The aim is to find, among 12 oxygen vacancies, one with a defect formation energy of 5.686 eV, within 0.100 eV. Candidates are calculated one by one with SevenNet-l3i5 in SevenNet 0.13.0. The table lists the maximum shift of a host atom of every candidate, taken from earlier calculations.

```
candidate	crystal structure	defect	max. shift of a host atom (Å)
La2Ti2O7	Cmc2_1	O vacancy (site 1 of 7), cell of 43 atoms	0.821
MgO	wurtzite	O vacancy, cell of 47 atoms	0.065
TiGa2O5	C2/c	O vacancy (site 3 of 3), cell of 31 atoms	0.339
ScGaO3	Cm	O vacancy (next to 1 Ga and 2 Sc), cell of 29 atoms	0.293
AlGaIn2O6	R3	O vacancy (site 2 of 2), cell of 39 atoms	0.448
Ba2LuCu3O6	P4/mmm	O vacancy (5-fold site), cell of 47 atoms	0.162
BaCaNb2O6	Amm2	O vacancy (6-fold site), cell of 29 atoms	0.281
La2CuO4	Cmce	O vacancy (5-fold site), cell of 27 atoms	1.272
LaYAl2O6	R32	O vacancy (6-fold site), cell of 39 atoms	0.253
NaGdO2	I4_1/amd	O vacancy, cell of 31 atoms	0.122
Ba3HfTi2O9	Cmm2	O vacancy (next to 2 Hf), cell of 29 atoms	0.083
MgZn4Cd3O8	P3m1	O vacancy (next to 3 Cd and 1 Zn), cell of 31 atoms	0.335
```

In earlier results for oxygen vacancies, the defect formation energy is mostly lower when the maximum shift of a host atom is larger. This is used to choose the next candidate. The search starts with the O vacancy in Ba3HfTi2O9, which gives 6.516 eV. The value is above the target, so the O vacancy in ScGaO3 comes next. Its maximum shift of a host atom, 0.293 Å, is larger, and its result is 5.692 eV. The target value 5.686 eV is met by this crystal, and the search stops.